Goal: find the pressure that brings the volume per atom of ZrTiPb2O6 (Fm-3m) to 12.95 Å³ within 0.03 Å³, using PBE calculations in ABINIT. My runs are limited to 0, 2.5, 5 and 7.5 GPa.

A first calculation at 2.5 GPa yields 13.32 Å³. Status: the value is too high. From physics, pressure lowers the volume per atom. I therefore ran 7.5 GPa next, which returned 12.97 Å³. That meets the target within tolerance. I ended the search after two runs.